The question is which biaxial strain in the (0001) plane brings the mean nearest-neighbour distance of Li8GeO6 (R-3) to 1.9440 Å, within 0.0008 Å. Calculations with rigid-ion Morse in LAMMPS answer it. Runs are possible only at -0.8, 0, +0.8 and +1.6 %.

The search starts at 0 %. The result is 1.9489 Å. So far the result is too high. Since stretching a crystal usually moves its atoms apart, the next setting is −0.8 %. It gave 1.9440 Å. This meets the target of 1.9440 Å within the tolerance. The search stops after two runs.